Task: determine the biaxial strain in the (001) plane for which the volume per atom of FeNi3B3 (Cc) equals 8.46 Å³ to within 0.01 Å³, using PBE calculations in VASP 6.6.1. The runs are restricted to -1.6, -0.8, 0, +0.8 and +1.6 %, and no other settings are available.

Run 1 at +0.8 %: 8.61 Å³. So far the result is too high, and stretching a crystal usually gives it more volume. This points to 0 %, where we obtain 8.53 Å³.

Linearly, the target would lie at about -0.70 %. The closest setting available is -0.8 %. It gives 8.46 Å³. The result agrees with the target of 8.46 Å³ within the tolerance, so no further runs are needed.

The following table sets out each run in turn, in the order in which the calculations were made.

| strain (%) | volume per atom (Å³) |
|---|---|
| 0.8 | 8.61 |
| 0 | 8.53 |
| -0.8 | 8.46 |